The question addressed here is the share of Ga replaced by In needed for the lattice parameter a of GaAlSb2 (P-4m2) to reach 6.25 Å within 0.01 Å. It is answered by PBE calculations run in CP2K. Calculations are available only at 0, 33.3, 66.7 and 100 %.

The first run, at 66.7 %, gives 6.38 Å. The result lies above the target. To find out which way to move, a second run is made at 0 %, giving 6.25 Å. This satisfies the tolerance around the target 6.25 Å, and the search concludes after two runs.